Screening crystals of space group P4/mmm by volume per atom

We search 11 crystals of space group P4/mmm for a volume per atom of 11.45 Å³, with a tolerance of 0.60 Å³, calculating one candidate at a time with SevenNet-l3i5 in SevenNet 0.13.0. The table below lists the mean atomic mass of each candidate, which is already known.

| candidate | mean atomic mass (u) |
|---|---|
| Sr2AsF | 67.29 |
| Sr2MnAlO6 | 35.32 |
| SrCaSn2O6 | 46.11 |
| TaAlPb2O6 | 71.83 |
| TiNbAl5Co | 41.83 |
| LaYGa2O6 | 46.33 |
| Ba2RuPbO6 | 67.89 |
| Ba2HfNbO6 | 64.21 |
| ZnPt | 130.23 |
| MnCdTe2 | 105.64 |
| AgSbTe2 | 121.21 |

Earlier results for crystals of space group P4/mmm show that those with a higher mean atomic mass mostly have a larger volume per atom, and we use this to guide the choice. The search begins with AgSbTe2, for which the result is 28.75 Å³. To bring the value down, we pick a crystal with a lower mean atomic mass: TiNbAl5Co, at 41.83 u. This gives 15.27 Å³. The value lies above the target, and the next choice is therefore Sr2MnAlO6, with a lower mean atomic mass of 35.32 u. Its result is 11.47 Å³. As this falls within the tolerance, the search ends with this crystal, after three runs in total.